The task is to find the biaxial strain in the (001) plane at which the in-plane stress of Ga4SbAsP2 (Cm) reaches 2.03 GPa, within 0.30 GPa. This is answered by calculations with PET-OMAD-S in UPET 0.3.1. The settings for which runs can be made are limited to -2.4, -1.2, +1.2 and +2.4 %. Values between or beyond these cannot be calculated.

The initial calculation at -2.4 % yields -3.06 GPa.

The current value is too low. It is known that more stretching needs more tensile stress, so the search continues with +1.2 %, which yields 1.41 GPa.

Since the last step went the right way but fell short, the next run is at +2.4 %. It yields 2.71 GPa.

Since +1.2 % and +2.4 % are adjacent settings whose results enclose the target of 2.03 GPa, and neither lies within the tolerance, no suitable setting exists. The best available is +1.2 %, giving 1.41 GPa. A linear estimate between the two results puts the target at about +1.8 %.

For reference, all runs are collected in the following table in the sequence in which they were made.

```
strain (%)  in-plane stress (GPa)
-2.4                        -3.06
1.2                          1.41
2.4                          2.71
```